### Finding the wanted band gap among crystals that contain aluminium

The question is which of 9 crystals that contain aluminium has a band gap of 0.25 eV, within 0.04 eV. I calculate the band gap with PBEsol in Quantum ESPRESSO, one candidate at a time. The mean nearest-neighbour distance of each candidate is known from earlier calculations and appears in the table below.

| candidate | mean nearest-neighbour distance (Å) |
|---|---|
| Al3InP3N (Pmm2) | 2.240 |
| Al10Cu4Ru (R-3m) | 2.481 |
| YAl3N4 (P-43m) | 1.968 |
| Ti4AlAsC2 (P-6m2) | 2.269 |
| Al2Pt (I4/mmm) | 2.581 |
| MgTiAlInN4 (P3m1) | 2.000 |
| TiCr3Al2C2 (P3m1) | 2.136 |
| Sc3AlBN5 (Cm) | 1.869 |
| AlInSbP (Pmm2) | 2.520 |

For crystals that contain aluminium, earlier results show the band gap mostly falling as the mean nearest-neighbour distance rises. I use this to pick the next candidate.

YAl3N4 goes first, at 2.38 eV.

The value is too high. Next is Al2Pt, with a larger mean nearest-neighbour distance of 2.581 Å, and it gives 0.00 eV.

From the last two results, a straight line gives about 2.517 Å for the mean nearest-neighbour distance. I take AlInSbP (2.520 Å), the nearest candidate left, and get 0.26 eV.

That is within the tolerance, so this is the crystal the search was for.